### Biaxial strain in the (001) plane required for a given mean nearest-neighbour distance of Al6Cu2Ru (I4/mmm)

The question is which biaxial strain in the (001) plane brings the mean nearest-neighbour distance of Al6Cu2Ru (I4/mmm) to 2.483 Å, within 0.001 Å. It is answered by PET-OMAD-S calculations carried out with UPET. Runs are available at -1.5, 0, +1.5 and +3 % and at no intermediate or further settings.

Starting at 0 %, the calculated value is 2.489 Å.
It is known that stretching a crystal usually moves its atoms apart. With the current value too high, this points to −1.5 % as the next setting. The run gave 2.483 Å.
Since this is close enough to 2.483 Å, the search is complete.